The question is which biaxial strain in the (001) plane brings the density of SnO2 (rutile) to 6.625 g/cm³, within 0.010 g/cm³. Calculations with PBEsol in VASP answer it. The available settings are 0, +0.75, +1.5 and +2.25 %. No others can be run.

First setting: 0 %. Result: 6.830 g/cm³.

The value so far is too high. It is known that stretching a crystal usually lowers its density. This points to +1.5 %. The run there gave 6.697 g/cm³.

A straight line through the last two results points to roughly +2.31 %. The next run uses +2.25 %, the nearest setting. It yields 6.629 g/cm³.

This is within the tolerance. The search ends.

The table lists every run described above, in the order made.

```json
[
  {"strain (%)": 0, "density (g/cm³)": 6.830},
  {"strain (%)": 1.5, "density (g/cm³)": 6.697},
  {"strain (%)": 2.25, "density (g/cm³)": 6.629}
]
```